## Finding the share of Sr replaced by Pb that gives SrAlGeH (P3m1) a chosen density

We look for the share of Sr replaced by Pb that gives SrAlGeH (P3m1) a density of 5.4 g/cm³, within 0.2 g/cm³, using PBEsol calculations in the unnamed plane-wave code. The available runs cover 0, 33.3, 66.7 and 100 % and nothing in between.

At 0 %, the first calculation yields 4.2 g/cm³. The search began at one boundary of the settings, where the value proved too low. Moving to the only side left, it tries 66.7 % and finds 6.0 g/cm³. A linear estimate based on the last two runs lands at about 44 %, so the next run uses 33.3 %, the nearest available setting. It gives 5.0 g/cm³. Between 33.3 % and 66.7 %, neighbours among the available settings, the results bracket the target of 5.4 g/cm³ without either landing inside the tolerance. 33.3 % comes closest, at 5.0 g/cm³. Linear interpolation places the target at about 47 %.

Here are all the runs from this search, in the order they were carried out.

```
share replaced (%)  density (g/cm³)
0                               4.2
66.7                            6.0
33.3                            5.0
```